ScInO3 (R-3): the thickness of a film with (0001) faces required for a given mean nearest-neighbour distance

What thickness of a film with (0001) faces brings the mean nearest-neighbour distance of ScInO3 (R-3) to 2.079 Å, within 0.001 Å? This was settled by calculations with PBE, using Quantum ESPRESSO 7.5. The answer has to be looked for among 4.8, 9.7, 14.5 and 19.4 Å, since runs are possible at these settings only.

The first run, at 9.7 Å, gave 2.076 Å.

Too low a value was obtained, and one run does not show which way to go. A second run at 4.8 Å gave 2.030 Å.

Since the value moved away from the target, a run on the other side at 14.5 Å followed and gave 2.079 Å.

The tolerance is met by this value, so the search was concluded.